Finding a crystal with a target minimum direct gap among crystals that contain oxygen

To find which of 10 crystals that contain oxygen has a minimum direct gap of 3.11 eV, within 0.07 eV, we run SCAN calculations in VASP on one candidate at a time. The structures used here come from an earlier relaxation with PBEsol, a different method.

For guidance we use the mean atomic mass, which is known for all candidates:

| candidate | structure | mean atomic mass (u) |
|---|---|---|
| RbLaAu4O8 | I-4 | 81.4 |
| HfSnPb2O6 | P4/mmm | 80.8 |
| KLaZr2O6 | P4/mmm | 45.6 |
| Li8HfO6 | R-3 | 22.0 |
| SnO2 | I4/m | 50.2 |
| MgZrAl2O6 | P4/mmm | 26.5 |
| BaHfGa2O6 | I-42m | 55.1 |
| ZnGaTlO4 | R3m | 57.6 |
| TiO2 | P6_222 | 26.6 |
| Sn2CO6 | C222 | 38.4 |

Earlier results show a rule for crystals that contain oxygen: if the mean atomic mass is higher, the minimum direct gap is mostly smaller. The choice follows this rule.

Starting with Sn2CO6, we get a minimum direct gap of 2.25 eV.

Too low. We pick a crystal with a lower mean atomic mass, MgZrAl2O6 (26.5 u), and get 3.10 eV.

That is close enough to the target of 3.11 eV, so this crystal is the answer.